Calculations with rev-vdW-DF2, done in VASP, are used to find the number of layers at which the minimum direct gap of ZrS2 (CdI2 type) comes to 1.558 eV, within a tolerance of 0.005 eV. For reference, the available settings are 1, 2, 3 and 5 layers, and no others.

We begin at 1 layer, which gives 1.653 eV.

A value above the target at the outermost setting leaves settings on one side only. The next, 3 layers, yields 1.604 eV.

The target is still ahead in the same direction. A run at 5 layers gives 1.559 eV.

With this, the target of 1.558 eV is reached within the tolerance, and no further runs are needed.

Below, the runs described in this text are set out in the order they were done.

```
layers,minimum direct gap (eV)
1,1.653
3,1.604
5,1.559
```